### A target band gap among films that contain zinc

Among 8 films that contain zinc, the task is to identify a crystal whose band gap equals 2.370 eV within 0.100 eV. Each candidate in turn is calculated with PBEsol in VASP. Earlier calculations give the mean nearest-neighbour distance for each candidate, as shown in the following table.

| candidate | crystal structure | film | mean nearest-neighbour distance (Å) |
|---|---|---|---|
| ZnAlPd4(100) | Pmn2_1 | 6.1 Å | 2.5152 |
| MgZnSe2(10-10) | P6_3mc | 10.6 Å | 2.4304 |
| ZnCdTeS(110) | – | 9 Å, S at the surface | 2.4503 |
| KLiZnS2(100) | I-4m2 | 3.9 Å | 2.4120 |
| Zn2Al3(010) | Immm | 7.1 Å | 2.7462 |
| MgZn2Te3(11-20) | P3m1 | 6.5 Å | 2.6176 |
| ZnNiSn2(11-20) | P-3m1 | 6.2 Å | 2.5316 |
| Zn5SeS4(11-20) | R3m | 3.8 Å | 2.2518 |

Earlier results suggest a useful rule for films that contain zinc: where the mean nearest-neighbour distance is larger, the band gap is mostly smaller. The search followed this rule in choosing candidates. The search begins with Zn2Al3(010), for which the calculation gives 0.000 eV. As this is below the target, the next candidate is KLiZnS2(100), whose mean nearest-neighbour distance of 2.4120 Å is smaller. Its calculation yields 2.634 eV. A linear estimate from the two most recent results places the target near a mean nearest-neighbour distance of 2.4455 Å. Among the crystals left, ZnCdTeS(110), with 2.4503 Å, is closest and yields 1.057 eV. With the result too low, MgZnSe2(10-10) is chosen next for its smaller mean nearest-neighbour distance of 2.4304 Å. It gives 1.436 eV. The search therefore ends here. Following the guiding rule and the values computed so far, a mean nearest-neighbour distance between 2.4120 Å and 2.4304 Å would be expected for the crystal sought, although no untried candidate falls between these two values. The nearest result, against a target of 2.370 eV, was 2.634 eV for KLiZnS2(100).